Searching crystals that contain selenium for a given shear modulus

The target is a shear modulus of 14.55 GPa, with a tolerance of 0.60 GPa, among 11 crystals that contain selenium. Each candidate is calculated separately with SevenNet-0+D3(BJ) in SevenNet 0.13.0. Here is the formation energy of each candidate, taken from earlier calculations:

```
candidate	structure	formation energy (eV/atom)
Bi4Te4SeS	P2/m	-0.34
Be2HgSeS2	Imm2	-0.70
Bi2Sb4Te7Se2	Cm	-0.22
Hf3Se2S4	P-3m1	-1.59
Zn2CdHgTe2Se2	Cmm2	-0.40
In6Se5S	Cm	-0.52
Ga2In2Se3S	P3m1	-0.54
Ga2In2SeS3	Cm	-0.62
Sn2Se3S	C2/m	-0.45
BiSb3Te3Se3	R3m	-0.26
GaIn3TeSe3	Cm	-0.46
```

For crystals that contain selenium, earlier results link a higher formation energy to a lower shear modulus in most cases. This is used to pick the next candidate.

For Be2HgSeS2, the first candidate, the result is 29.87 GPa. The result is above the target, so I moved to a crystal with a higher formation energy, namely Bi2Sb4Te7Se2 at -0.22 eV/atom. It gives 12.53 GPa. A straight line through the last two results puts the target at a formation energy of about -0.28 eV/atom. Of the remaining candidates, BiSb3Te3Se3 comes closest with -0.26 eV/atom, and it gives 11.92 GPa. The result for BiSb3Te3Se3 moved away from the target, against the rule of thumb, so the formation energy is not all that matters here. The search goes on. Since the value falls short, a candidate with a lower formation energy comes next. That is Sn2Se3S (-0.45 eV/atom), which gives 14.62 GPa. That matches the target within the tolerance, so the search stops with this crystal.